### Finding the share of Pb replaced by Ge that gives PbSe (I4/mmm) the right lattice parameter a

Calculations with rev-vdW-DF2 in Quantum ESPRESSO are used to track down the share of Pb replaced by Ge at which the lattice parameter a of PbSe (I4/mmm) comes to 4.276 Å, allowing a margin of 0.020 Å. Because runs can only be performed at 0, 25, 50, 75 and 100 %, the question comes down to choosing among these settings.

Starting at 50 %, the calculation returns 4.203 Å. Since the value is too low and the direction is not yet known, a second run is made at 0 %. It yields 4.367 Å. A linear estimate from the last two runs points to roughly 28 %, so the next run uses the nearest available setting, 25 %, and yields 4.289 Å. That falls inside the tolerance, which brings the search to a close.